Pressure required for a target change in volume per atom in NiIrRu2Si8 (R3m)

At which pressure does the change in volume per atom of NiIrRu2Si8 (R3m) come to -7.3 %, within 0.3 %? Calculations with PET-OMAD-S in UPET 0.3.1 answer this. The available settings are limited to 5, 10, 15 and 20 GPa, and no runs are possible between or beyond them.

The first run, at 20 GPa, gives -9.0 %. The starting setting sat at the edge of what is available, and the value it produced is too low. That leaves only settings on one side. Running 10 GPa next gives -5.0 %. A straight line through the last two runs reaches the target at about 15.8 GPa. The nearest available setting is 15 GPa, which gives -7.1 %. With this result inside the tolerance, the search for -7.3 % is complete after three runs.